This search looks for the pressure that brings the minimum direct gap of GeO2 (rutile) to 3.582 eV. A deviation of up to 0.020 eV is accepted. All runs use HSE06 in VASP. Structural relaxation was done separately, using PBEsol. The set of possible settings was limited to 0, 2, 4 and 8 GPa.

The starting point is 0 GPa. It gives 3.468 eV.

Since the first setting lies at one end of the range, a result that is too low leaves only one side open. The search moves to 2 GPa. This run gives 3.576 eV.

The result falls within the tolerance. In total, the search took two runs.